For SiC (zinc blende), the question is which biaxial strain in the (001) plane gives a volume per atom of 9.98 Å³, within 0.02 Å³. Calculations with MACE-MPA-0+D3(BJ), run in MACE 0.3.16, are used to answer it. Keep in mind that runs exist only for -3, -2, -1 and 0 %, so the answer must be one of these settings.

At 0 %, the starting point, the result is 10.33 Å³. The value so far is too high. Since stretching a crystal usually gives it more volume, the next setting to try is -2 %, which gives 10.11 Å³.

Drawing a straight line through the last two points gives about -3.2 % for the target. The nearest setting we can use is -3 %. It gives 9.99 Å³. Since this lies within the tolerance, the search is finished.